**Finding the biaxial strain in the (0001) plane at which SiO2 (P3_121) has the required in-plane stress**

This section looks for the biaxial strain in the (0001) plane at which the in-plane stress of SiO2 (P3_121) is −1.1 GPa, within 0.2 GPa. All runs use PBEsol in VASP. The accessible settings are limited to -2.4, -1.2, +1.2 and +2.4 %, and no intermediate values can be run.

The search starts at +2.4 %, which gives 1.7 GPa. So far the result is too high, and more stretching needs more tensile stress. This points to +1.2 % as the next setting, which yields 0.9 GPa. This moved toward the target without reaching it, so −1.2 % is tried next and gives −1.0 GPa. This meets the target of −1.1 GPa within the tolerance, and no further runs are needed after three runs.

Below, each run described above appears in the sequence in which it was performed.

```
strain (%)  in-plane stress (GPa)
2.4                           1.7
1.2                           0.9
−1.2                         −1.0
```